The question considered here is which of 11 crystals of space group P4/mmm has a formation energy of -0.547 eV/atom, within 0.060 eV/atom. The formation energy is calculated for one candidate at a time with rMS-RPBEl in VASP. Listed below is the mean nearest-neighbour distance of each candidate, as found in earlier calculations.

| candidate | mean nearest-neighbour distance (Å) |
|---|---|
| TaAlPb2O6 | 2.1034 |
| TaAu | 2.8770 |
| TiAlAg2 | 2.7636 |
| WMo2 | 2.7297 |
| TaFePb2O6 | 2.1321 |
| TaIr | 2.7879 |
| RuSi2 | 2.3787 |
| Al4Ni3Ru | 2.5105 |
| In4NiPd | 2.7030 |
| FeSi2 | 2.3421 |
| TaRuPb2O6 | 2.1372 |

Among crystals of space group P4/mmm, a larger mean nearest-neighbour distance has generally gone together with a higher formation energy in earlier results, and the search makes use of this.

For Al4Ni3Ru, the first candidate, the calculation yields -0.722 eV/atom. A larger mean nearest-neighbour distance is called for, as the last value was too low. For WMo2, with a mean nearest-neighbour distance of 2.7297 Å, the calculation gives -0.010 eV/atom. The value lies above the target. The search therefore turns to In4NiPd, whose mean nearest-neighbour distance of 2.7030 Å is smaller, and obtains -0.282 eV/atom. The search is concluded with a negative result. According to the results so far and the rule applied, the mean nearest-neighbour distance of the sought crystal ought to lie in the interval from 2.5105 Å to 2.7030 Å. Every untried candidate lies outside it. The closest value recorded is -0.722 eV/atom, for Al4Ni3Ru.